Among 11 crystals of space group Pmm2 that contain lead, a crystal with a maximum zone-centre phonon frequency without LO shift of 434 cm⁻¹ is sought, with a tolerance of 30 cm⁻¹. Each candidate is calculated in turn, using PET-OMat-S in UPET. Earlier calculations give the volume per atom of every candidate. These values are collected in the table below.

```
candidate    volume per atom (Å³)
Pb2SeS                       28.8
HgPbTeSe                     38.9
TiTaPb2O6                    13.2
TiMnZnPb                     17.9
CaTi2PbO6                    13.6
LaTaPb2O6                    18.1
SnPb3TeSe2S                  30.1
NbFePb2O6                    14.5
GeSnPbC                      24.5
La2Al3Pb                     26.7
SiSn2Pb                      33.8
```

The choice of candidates rests on earlier results for crystals of space group Pmm2 that contain lead. In these, the maximum zone-centre phonon frequency without LO shift is mostly lower where the volume per atom is larger.

1. The search starts with SnPb3TeSe2S, which gives 157 cm⁻¹.
2. Being below the target, this calls for a candidate with a smaller volume per atom. LaTaPb2O6, at 18.1 Å³, gives 816 cm⁻¹.
3. A straight line through the last two points indicates a volume per atom of about 25.1 Å³, and GeSnPbC, whose volume per atom of 24.5 Å³ is the nearest among the rest, returns 498 cm⁻¹.
4. Line through the last two results: volume per atom ≈ 25.8 Å³. Nearest candidate left is La2Al3Pb at 26.7 Å³. It gives 385 cm⁻¹.

The four runs did not yield a crystal that meets the target of 434 cm⁻¹. On the basis of the results and the search rule, such a crystal would have a volume per atom between 24.5 Å³ and 26.7 Å³. There is no remaining candidate in that range. The closest value obtained was 385 cm⁻¹, for La2Al3Pb.